Which of these 8 elemental crystals reaches a maximum zone-centre phonon frequency without LO shift of 489.8 cm⁻¹, within 20.0 cm⁻¹? We find out by running r2SCAN+D3(BJ) in GPAW on one candidate after another.

For reference, these are the mean nearest-neighbour distances of the candidates from earlier calculations.

| candidate | mean nearest-neighbour distance (Å) |
|---|---|
| Tl (hcp) | 3.378 |
| Sn (diamond) | 2.827 |
| Cd (hcp) | 2.961 |
| C (diamond) | 1.539 |
| Ge (diamond) | 2.448 |
| Te (P3_121) | 2.843 |
| Se (P3_121) | 2.385 |
| As (R-3m) | 2.513 |

For elemental crystals, earlier results suggest a simple rule: a larger mean nearest-neighbour distance mostly means a lower maximum zone-centre phonon frequency without LO shift. We follow it here.

The first candidate is Tl, and its maximum zone-centre phonon frequency without LO shift comes out as 90.2 cm⁻¹. The value is too low. Going to a smaller mean nearest-neighbour distance, the next candidate is Sn at 2.827 Å, giving 193.7 cm⁻¹. That is too low, so next we take a crystal with a smaller mean nearest-neighbour distance: Se, whose mean nearest-neighbour distance is 2.385 Å. It gives 231.7 cm⁻¹. Below the target, so we choose C, whose mean nearest-neighbour distance of 1.539 Å is smaller, and obtain 1332.8 cm⁻¹. Let's close this search. Our rule and the runs so far tell us the right crystal should sit between 1.539 Å and 2.385 Å in mean nearest-neighbour distance. There is no remaining candidate in that interval. Of everything we computed, Se came closest, with 231.7 cm⁻¹.